Finding the thickness of a film with (001) faces that gives SiO2 (P4_12_12) a chosen electron affinity

The question is at which thickness of a film with (001) faces the electron affinity of SiO2 (P4_12_12) reaches 4.79 eV, within 0.01 eV. Calculations with LDA in GPAW are used to answer it. All calculations start from structures that had been relaxed with PBE. The accessible settings are limited to 7.1, 8.8, 10.6 and 12.4 Å.

A first run at 8.8 Å gives 4.87 eV. The value so far exceeds the target. To find the direction, a second run is made at 10.6 Å, which gives 4.82 eV. The last step went the right way but not far enough. The next run is at 12.4 Å, further on. It gives 4.78 eV. This result is within the tolerance. No further run is needed.

The complete sequence of runs is given in the table that follows.

```
thickness (Å)  electron affinity (eV)
8.8                              4.87
10.6                             4.82
12.4                             4.78
```